## Controlling the strain normal to the plane of LaLuAl2O6 (R32) with the biaxial strain in the (0001) plane: a worked exercise

We want the biaxial strain in the (0001) plane at which LaLuAl2O6 (R32) has a strain normal to the plane of 1.0 %. A deviation of up to 0.1 % is acceptable. The calculations use PET-MAD-S 1.6 in UPET. The calculations are limited to the settings -2.4, -1.2, +1.2 and +2.4 %.

Start with a run at -2.4 %. This gives 1.2 %. We have a value that is too high. It is known that a crystal that is stretched in a plane usually gets thinner across it. That points the search toward +1.2 %. With +1.2 % we obtain -0.5 %. The target is enclosed by the runs at -2.4 % and +1.2 %. A run at -1.2 %, inside this range, gives 0.6 %. The settings -2.4 % and -1.2 % are neighbours. The target 1.0 % lies between their results. Neither result is within the tolerance, however. The closer of the two is -2.4 %, with 1.2 %. A straight line between the two results reaches the target at about -2.0 %.